### Biaxial strain in the (010) plane as a control on the volume per atom of Ti3NbO8 (P2/m)

This exercise finds the biaxial strain in the (010) plane giving Ti3NbO8 (P2/m) a volume per atom of 10.71 Å³, within 0.01 Å³. All runs are PBEsol calculations in CP2K. The calculations can be set up for the following settings and no others: -1, -0.5, 0, +0.5 and +1 %.

We start at 0 % and obtain 10.77 Å³. The value so far is too high. Since stretching a crystal usually gives it more volume, the next run uses -0.5 %. It gives 10.70 Å³. This meets the target of 10.71 Å³ within the tolerance, and the search stops. For exactly 10.71 Å³, interpolation between the runs gives a setting of about -0.429 %.